## Choice of a crystal with a prescribed ionisation energy from films with (001) faces

The question here is which of 13 films with (001) faces has an ionisation energy of 7.4 eV, within 0.2 eV. I calculated the ionisation energy for one candidate at a time with PBEsol in VASP 6.6.1. I list below the band gap of the candidates, as known from earlier calculations.

```
candidate,crystal structure,film,band gap (eV)
YN(001),rock salt,7.3 Å,0.223
BaCuO2(001),Cmcm,8.0 Å,0.615
K3SbS4(001),I-43m,7.7 Å,2.257
ZnWO4(001),P2/c,4.9 Å,3.882
KNa2SbS4(001),I-42m,7.8 Å,2.369
BaO(001),rock salt,8.4 Å,2.076
RbKH2(001),–,"11 Å, Rb at the surface",2.507
ScInO3(001),C2/m,6.6 Å,2.695
NbGaO4(001),C2/m,12.6 Å,3.415
OsS2(001),Pa-3,5.6 Å,0.599
ZnF2(001),rutile,7.8 Å,3.443
PbGeO3(001),C2/m,20.1 Å,1.209
TaCuS3(001),Pnma,5.8 Å,0.352
```

Earlier results for films with (001) faces show that those with a larger band gap mostly have a higher ionisation energy, and I used this to guide the choice.

A first calculation for PbGeO3(001) gave 5.3 eV.

As the result was below the target, the next candidate needed a larger band gap. RbKH2(001), with 2.507 eV, gave 3.2 eV.

Against expectation, RbKH2(001) moved the value away from the target, and the band gap is therefore not the whole story. To bring the value up, I chose ZnWO4(001), whose band gap is larger at 3.882 eV. Its result was 7.9 eV.

I estimated the required band gap at about 3.736 eV with a straight line through the last two points. ZnF2(001), at 3.443 eV, was the closest match left and gave 7.5 eV.

That places the crystal within the tolerance, and the search among the candidates ended there.